Search over 14 silver-doped crystals for a change in volume per atom of -1.324 % within 0.100 %. Method: PBEsol in VASP, one candidate per run.

Distance to the site's neighbours for each candidate, from earlier calculations:

```
candidate   crystal structure                      defect  mean distance to neighbours (Å)
Cd2HgTe2Se               P3m1  Ag-doped, cell of 24 atoms                            2.678
HfZnCu2S4                 I-4  Ag-doped, cell of 32 atoms                            2.475
CaCdAu2               Heusler  Ag-doped, cell of 32 atoms                            3.001
Si3GeO8                  Cmmm  Ag-doped, cell of 48 atoms                            1.987
CuAuSn2                    R3  Ag-doped, cell of 24 atoms                            2.774
Mg4ZnO5                  C2/m  Ag-doped, cell of 30 atoms                            2.253
Al3NiPtRh                Amm2  Ag-doped, cell of 24 atoms                            2.666
MgCr2O4              I4_1/amd  Ag-doped, cell of 28 atoms                            2.130
Cs2HgS2                  Pbam  Ag-doped, cell of 30 atoms                            2.274
Rh                        fcc  Ag-doped, cell of 27 atoms                            2.713
NiPd2PtSi2              P-4m2  Ag-doped, cell of 24 atoms                            2.672
PtIr                     R-3m  Ag-doped, cell of 32 atoms                            2.758
NaI                 rock salt  Ag-doped, cell of 32 atoms                            3.066
Cs4Au7Sn2                R-3m  Ag-doped, cell of 26 atoms                            2.772
```

The choice is guided by earlier results for silver-doped crystals: a larger distance to the site's neighbours mostly means a smaller change in volume per atom.

Ag-doped HfZnCu2S4 comes first and yields 1.672 %. Too high, hence Ag-doped NaI, with distance to the site's neighbours 3.066 Å, which is larger. It gives -1.321 %. This is the crystal sought. The search took two runs.